## Looking through films with (110) faces for a target ionisation energy

This search goes through 12 films with (110) faces, calculating one ionisation energy at a time with PBEsol in Quantum ESPRESSO 7.5, until one comes within 0.09 eV of 4.80 eV. For each candidate we already have the band gap from previous calculations:

```
candidate,crystal structure,film,band gap (eV)
NaAgO(110),I4/mmm,13.2 Å,1.448
GaN(110),zinc blende,20.7 Å,1.554
CaCl2(110),fluorite,7.0 Å,4.292
BeO(110),P4_2/mnm,8.2 Å,5.354
ZrNF(110),half-Heusler,5.5 Å,2.549
Sc4InN5(110),I4/mmm,4.5 Å,1.103
Al2SbP(110),–,"9 Å, P at the surface",0.706
SrCaPBr(110),P4/mmm,6.1 Å,0.898
Si3Ge(110),Pmn2_1,"10.4 Å, H-capped",1.261
CsKF2(110),P4/mmm,8.6 Å,4.474
Cs2NiO2(110),I4/mmm,12.3 Å,0.953
CsBrF(110),I4/mmm,12.1 Å,2.597
```

For films with (110) faces, a larger band gap has mostly gone together with a higher ionisation energy in earlier results, and this helps us decide which candidate to try. First, we calculate CsBrF(110). The result is 5.67 eV. The value lies above the target. We therefore choose a crystal with a smaller band gap, namely Si3Ge(110) (1.261 eV), which gives 4.91 eV. Drawing a straight line through the previous two points, the target should be near a band gap of 1.068 eV. The nearest remaining candidate is Sc4InN5(110), at 1.103 eV, which gives 3.76 eV. After three runs, the search ends without a match. From the results so far and the rule that guided the search, the crystal we are looking for should have a band gap between 1.103 eV and 1.261 eV. However, none of the untried candidates falls in that range. The closest result was that of Si3Ge(110), at 4.91 eV.